Calculations with MACE-MPA-0 in MACE 0.3.16 were used to find the biaxial strain in the (0001) plane giving Al3In3As2N4 (P3m1) a density of 5.131 g/cm³, within 0.009 g/cm³. Runs were possible only at the following settings: -1.5, -0.75, 0, +0.75 and +1.5 %.

The run at +0.75 % came first and gave 5.030 g/cm³. The result up to this point was too low, and stretching a crystal usually lowers its density. The search therefore went on with 0 %, which gave 5.077 g/cm³. A straight line through the last two runs reached the target at about −0.86 %. The nearest setting available, −0.75 %, gave 5.125 g/cm³. At −0.75 %, with 5.125 g/cm³, the target was met after three runs.